Tuning the density of WMo3SeS7 (P3m1) by biaxial strain in the (0001) plane

I now ask what biaxial strain in the (0001) plane brings the density of WMo3SeS7 (P3m1) to 6.001 g/cm³, allowing a tolerance of 0.010 g/cm³. To find out, I carried out a series of PBE+D3(BJ) calculations in VASP. The available data are limited to the settings -1, 0, +1 and +2 %.

A first calculation at 0 % yields 6.098 g/cm³.

It is known that stretching a crystal usually lowers its density. With the current value too high, this points me towards +2 %, where the result is 5.902 g/cm³.

The straight line through the previous two results meets the target near +1.0 %. I chose +1 % as the closest setting and obtained 6.000 g/cm³.

With this result inside the tolerance, no further runs are needed. The search took three runs.